Goal: find the biaxial strain in its plane at which ZrSn3S8 (single layer) has a band gap of 0.651 eV (±0.006 eV). All runs used PBEsol in FLEUR. The structures were relaxed with r2SCAN beforehand. Runs are only available at -2.4, -1.2, 0, +1.2 and +2.4 %.

I started at 0 % and got 0.702 eV.
Too high, but one run can't show which way to move. A second run at +1.2 %: 0.733 eV.
A straight line through the last two runs reaches the target at about −2.0 %. The nearest available setting is −2.4 %, which gives 0.648 eV.
That meets the target of 0.651 eV within the tolerance, so no further runs are needed.

All runs, in the order they were made:

| strain (%) | band gap (eV) |
|---|---|
| 0 | 0.702 |
| 1.2 | 0.733 |
| −2.4 | 0.648 |